The task is to find, among 9 films that contain indium, one with a surface energy of 0.9 J/m² ± 0.1 J/m². Candidates are calculated one after another with PET-OMAD-S in UPET. Before the search starts, the mean nearest-neighbour distance of the candidates is already available from earlier calculations. The values are collected here.

\begin{tabular}{lrrr}
\hline
candidate & crystal structure & film & mean nearest-neighbour distance (Å) \\
\hline
ScAlInN3(11-20) & P3m1 & 6.2 Å & 2.0161 \\
InBSbN(11-20) & P3m1 & 5.4 Å & 1.8088 \\
AlIn2AsP2(11-20) & P3m1 & 4.2 Å & 2.4236 \\
Sc2InN3(10-10) & P-3m1 & 5.6 Å & 2.0438 \\
In2AuSb3(010) & Imm2 & 20.9 Å & 2.7206 \\
In2PN(11-20) & P3m1 & 3.8 Å & 2.1516 \\
AlIn4AsP4(11-20) & R3m & 4.1 Å & 2.4501 \\
Al2Ga2InP5(100) & I-4m2 & 7.8 Å & 2.3580 \\
LiInSe2(010) & Pna2\_1 & 4.2 Å & 2.4847 \\
\hline
\end{tabular}

Among films that contain indium, a larger mean nearest-neighbour distance has mostly gone together with a lower surface energy in earlier results. The search uses this as a guide.

Starting with Sc2InN3(10-10), the calculated surface energy is 2.8 J/m². Because the last result exceeds the target, In2AuSb3(010) is taken next for its larger mean nearest-neighbour distance of 2.7206 Å. Its result is 0.4 J/m². A linear estimate from the last two results places the target near a mean nearest-neighbour distance of 2.5796 Å. The closest remaining candidate is LiInSe2(010), with 2.4847 Å, which yields 0.4 J/m². The value is too low. We move to a smaller mean nearest-neighbour distance and take Al2Ga2InP5(100) (2.3580 Å), which gives 0.9 J/m². The result matches the target of 0.9 J/m² within the tolerance, and this crystal is the one sought. The search ends after four runs.